How I picked one of the crystals that contain sodium for its band gap

To find which of 10 crystals that contain sodium reaches a band gap of 2.775 eV (within 0.100 eV), I ran r2SCAN in the unnamed plane-wave code on one candidate after another. The table below gives the known mean atomic mass of each candidate.

```
candidate                  mean atomic mass (u)
BaNaSnBiO6 (F-43m)                        58.40
NaGeI3 (cubic perovskite)                 95.26
NaMgSb (P6_3mc)                           56.35
NaHgAs (P4/nmm)                           99.50
Na4WMoO8 (F-43m)                          35.70
NaSbTe2 (P4/mmm)                          99.99
NaYS2 (R-3m)                              44.00
NaLiH4N2 (Fdd2)                            7.75
NaO (P-62m)                               19.49
BaNa2CdSb2 (Pmc2_1)                       89.87
```

For crystals that contain sodium, earlier results show that those with a higher mean atomic mass mostly have a smaller band gap, so I used that to guide the choice.

The first run, on NaGeI3, gives 0.379 eV. To bring the value up, NaYS2 is chosen for its lower mean atomic mass (44.00 u). Result: 2.709 eV. That matches 2.775 eV, so this is the crystal I was after, found in two runs.